We look for the biaxial strain in the (10-10) plane at which GaAs (wurtzite) has a density of 5.163 g/cm³ (to within 0.020 g/cm³), using PBEsol in the unnamed plane-wave code. Runs can be performed at -2, -1, 0, +1 and +2 %, but not at any intermediate setting.

A first run at 0 % gives 5.305 g/cm³. The value we have is too high, and stretching a crystal usually lowers its density. This places the next run at +1 %, which returns 5.229 g/cm³. Fitting a straight line to the last two runs gives about +1.9 %. Running at +2 %, the nearest setting, yields 5.153 g/cm³. This matches the target of 5.163 g/cm³ within the tolerance, so the search ends.